# Looking through crystals that contain zirconium to match a required density

The question was which of 10 crystals that contain zirconium would reach a density of 4.74 g/cm³, to within 0.10 g/cm³. To answer it, the density was calculated for one candidate after another with LDA, using SIESTA 5.4.2. The following table lists the candidates with their mean atomic mass, which did not need to be calculated.

| candidate | structure | mean atomic mass (u) |
|---|---|---|
| CaZrO3 | I4/mcm | 36 |
| ZrO2 | C2/m | 41 |
| Zr4AlN3 | P6_3/mmc | 54 |
| ZrWSe4 | Pmn2_1 | 98 |
| ZrWSeS3 | P3m1 | 75 |
| ZrHfS4 | P2_1/m | 66 |
| Sr2Zr2Te3Se3 | Amm2 | 98 |
| ZrSnSe3S | P3m1 | 80 |
| ZrSn2 | Cmcm | 110 |
| MgZr4ZnO10 | Amm2 | 38 |

Earlier results for crystals that contain zirconium showed that those with a higher mean atomic mass mostly had a higher density, and this was used to guide the choice of candidates. I started with ZrWSe4, which gave 7.64 g/cm³. This was too high, so a crystal with a lower mean atomic mass was chosen next: CaZrO3, whose mean atomic mass was 36 u. It gave 4.69 g/cm³. This crystal was therefore the one sought, found after two runs.